## A step-by-step screen of crystals of the CsCl type for a wanted linear thermal expansion coefficient at 300 K

Here we search among 14 crystals of the CsCl type for a crystal with a linear thermal expansion coefficient at 300 K of 24.12 ×10⁻⁶/K, give or take 0.80 ×10⁻⁶/K. Each candidate is calculated separately with PET-OMAD-S in UPET. Earlier calculations have already provided the shear modulus for every candidate, as shown in the table below.

| candidate | shear modulus (GPa) |
|---|---|
| OsSi | 135 |
| VMo | 51 |
| TlHg | 3 |
| YAl | 36 |
| SrHg | 18 |
| FeSi | 125 |
| CaHg | 22 |
| LuPd | 35 |
| CrMo | 91 |
| NbW | 63 |
| InRh | 32 |
| LiPd | 34 |
| BaCd | 13 |
| ScRh | 50 |

We can let earlier results guide the search. Among crystals of the CsCl type, those with a higher shear modulus have mostly shown a smaller linear thermal expansion coefficient at 300 K.

1. A first calculation for YAl gives 13.65 ×10⁻⁶/K.
2. That falls short of the target, so we move to a lower shear modulus and calculate TlHg (3 GPa). The result is 41.64 ×10⁻⁶/K.
3. Estimate by straight line: shear modulus ≈ 24 GPa. Next CaHg (22 GPa): 23.84 ×10⁻⁶/K.

So this is the crystal we were looking for, with a result close enough to 24.12 ×10⁻⁶/K. The search took three runs.